Adjustment of biaxial strain in the (001) plane to obtain a given density in ZnCd2HgS4 (Pm)

The aim is to find the biaxial strain in the (001) plane for which ZnCd2HgS4 (Pm) has a density of 5.726 g/cm³, to within 0.010 g/cm³. Calculations with LDA, carried out in SIESTA, serve this purpose. The set of permitted settings comprises -3, -1.5, 0, +1.5 and +3 % and nothing beyond these.

An initial calculation at -1.5 % yields 5.650 g/cm³.

It is known that stretching a crystal usually lowers its density. As the value at this stage is too low, the search proceeds to -3 %, which gives 5.726 g/cm³. The value falls within the accepted tolerance, which brings the search to an end after two runs.